The share of Se replaced by S at which the mean nearest-neighbour distance of Bi2TeSe2 (R-3m) equals 2.880 Å, to within 0.005 Å, is found by calculations in VASP 6.6.1 with HSE06+D3. Admissible settings: 0, 33.3, 66.7, 83.3 and 100 %. No intermediate values can be computed.

The search begins at 66.7 %, where the value is 2.841 Å. The value lies below the target. With only one run, the direction is unknown, so 0 % is tried next. It yields 2.928 Å. A straight line through the last two runs reaches the target at about 37 %. The nearest available setting is 33.3 %, which gives 2.880 Å. The deviation from the target 2.880 Å is within the tolerance. The search ends here.